This search looks among 8 films with (0001) faces that contain gold for one whose surface energy equals 0.93 J/m², within 0.01 J/m². Candidates are calculated one after the other with EAM in LAMMPS 22 Jul 2025. For each candidate, the mean nearest-neighbour distance is already known from previous calculations and is listed below.

```
candidate       crystal structure    film  mean nearest-neighbour distance (Å)
Cu9Au2Pt(0001)              P-3m1  12.8 Å                                2.582
Au(0001)                      hcp  17.1 Å                                2.836
Ag2Au(0001)             CdI2 type  14.5 Å                                2.853
Ag3Au2(0001)                 R-3m  11.8 Å                                2.851
Ag2Au7(0001)                P-31m  14.2 Å                                2.818
Ag3Au(0001)              P6_3/mmc   7.0 Å                                2.830
CuAu2(0001)                 P-3m1  13.2 Å                                2.682
AgAu2(0001)             CdI2 type  14.1 Å                                2.841
```

Among films with (0001) faces that contain gold, a larger mean nearest-neighbour distance has mostly gone with a lower surface energy in earlier results. This trend guides the choice of candidates.

The search begins with Ag2Au(0001), which gives 0.78 J/m². The last result falls short of the target, so Ag2Au7(0001) is calculated next, with a smaller mean nearest-neighbour distance of 2.818 Å. It gives 1.04 J/m². From the last two points, a straight line predicts a mean nearest-neighbour distance of roughly 2.833 Å. The nearest remaining crystal is Au(0001), with 2.836 Å. It yields 0.78 J/m². By a straight line through the two latest results, the target lies near a mean nearest-neighbour distance of 2.826 Å. So next is Ag3Au(0001), at 2.830 Å: 0.94 J/m². That meets the target of 0.93 J/m² within the tolerance, and the search stops after four runs.